This search looks among 14 crystals of three elements for an effective hole mass of 0.72 mₑ within 0.06 mₑ. Each candidate is calculated in turn with PBEsol in VASP. Earlier calculations already provide band gap for all candidates, summarised in this table.

```
candidate	structure	band gap (eV)
Zn6TeS5	P31m	1.708
Al2In3P5	I-4m2	1.211
Na2PdC2	P-3m1	0.713
HfTi3O8	Cmmm	1.956
NbInO4	P-4m2	1.996
Sc2AlN3	Cm	1.260
ZnGeO2	Pmc2_1	2.089
Na2Cd3Te4	P-43m	0.902
Mg3CdO4	P3m1	1.172
Zn4CdS5	P3m1	1.414
VAlO4	Cmcm	3.115
PbTiO3	cubic perovskite	1.556
Y2Se2S	P-6m2	0.774
Zn3HgS4	P6_3mc	1.260
```

Among crystals of three elements, a larger band gap has mostly gone with a larger effective hole mass in earlier results, and the choice here follows this.

Starting with HfTi3O8, the calculation gives 2.49 mₑ. Too high. Next is Na2PdC2, whose band gap of 0.713 eV is smaller, with a result of 0.74 mₑ. Being within the tolerance, this crystal concludes the search.